Calculations with PBE in FLEUR MaX-R8.1, one candidate at a time, look for a minimum direct gap of 0.6 eV within 0.1 eV among 15 crystals of space group R3m. Structures were relaxed beforehand with r2SCAN. Already known mean atomic mass per candidate:

| candidate | mean atomic mass (u) |
|---|---|
| KNbSe3 | 73.8 |
| Si3Sn | 50.7 |
| GeTe | 100.1 |
| Lu2YAlN4 | 65.2 |
| HfTeS | 112.7 |
| BeHgS2 | 68.4 |
| Tl3AsSe3 | 132.1 |
| CaZnO2 | 34.4 |
| YSc2AlN4 | 32.7 |
| Si3Ge | 39.2 |
| CdHgS2 | 94.3 |
| Lu3AsSe3 | 119.5 |
| MgHgS2 | 72.3 |
| Zn2TeSe | 84.3 |
| MgZnO2 | 30.4 |

For crystals of space group R3m, earlier results link a higher mean atomic mass mostly to a smaller minimum direct gap. The choice of candidates follows this. Starting with CdHgS2: minimum direct gap 0.2 eV. Below the target, so a lower mean atomic mass is tried next. Lu2YAlN4, at 65.2 u, gives 1.1 eV. A straight line through the last two results gives a mean atomic mass of about 81.4 u. The nearest candidate left, Zn2TeSe with 84.3 u, gives 0.6 eV. Close enough to 0.6 eV, so this is the crystal sought.